Locating a prescribed minimum direct gap among crystals that contain bismuth

Target: a minimum direct gap of 5.3 eV within 0.2 eV. Candidates: 10 crystals that contain bismuth. Calculations: HSE06@PBE, GPAW, one at a time. Before these calculations, the structures had been relaxed with PBEsol.

Candidates and their known mean atomic mass:

| candidate | structure | mean atomic mass (u) |
|---|---|---|
| K2BiPCO7 | P2_1/m | 37 |
| BiSbTe2Se | Cm | 133 |
| LiPb2BiO6 | R3 | 73 |
| Bi2Se2O | P4/nmm | 118 |
| GaBiO3 | R-3c | 65 |
| LaAl2BiO6 | Imm2 | 50 |
| BiF3 | Pnma | 66 |
| Ca2NbBiO6 | Pmm2 | 48 |
| Ba2BiSbO6 | R-3 | 70 |
| LiBiO3 | R-3 | 53 |

In earlier results for crystals that contain bismuth, the minimum direct gap is mostly smaller where the mean atomic mass is higher. This is used to select among the candidates.

First candidate: Ca2NbBiO6, with a minimum direct gap of 3.1 eV. Below the target, so the choice moves to a lower mean atomic mass. K2BiPCO7 (37 u) gives 5.4 eV. This crystal is the one sought, and the search ends.